### A target Fermi velocity among crystals that contain indium

Out of 10 crystals that contain indium, one with a Fermi velocity of 12.846 ×10⁵ m/s is sought, within 0.300 ×10⁵ m/s. Each candidate is calculated in turn with LDA in FLEUR. Before these calculations, the structures had been relaxed with r2SCAN. The table below gives the mean atomic mass of each candidate, known in advance.

```
candidate	mean atomic mass (u)
YInP2 (P4/mmm)	66
InAu2Pd (P3m1)	154
InCuAu2 (I4/mmm)	143
InCuGe (half-Heusler)	84
TiIn (P4/mmm)	81
Mg2InN (R-3m)	44
InAlSb2 (C222)	96
InNiCu2 (P4/mmm)	75
TiInP2 (P4/mmm)	56
InCu2Au (P4/mmm)	110
```

For crystals that contain indium, earlier results show that the Fermi velocity is mostly higher where the mean atomic mass is higher. This helps in choosing which candidate to try. For a start, YInP2 is taken. Its Fermi velocity is 5.433 ×10⁵ m/s. Too low. The search moves to a higher mean atomic mass and takes InCuAu2 (143 u). Its result is 13.004 ×10⁵ m/s. This crystal is the one that was looked for, and the search ends after two runs.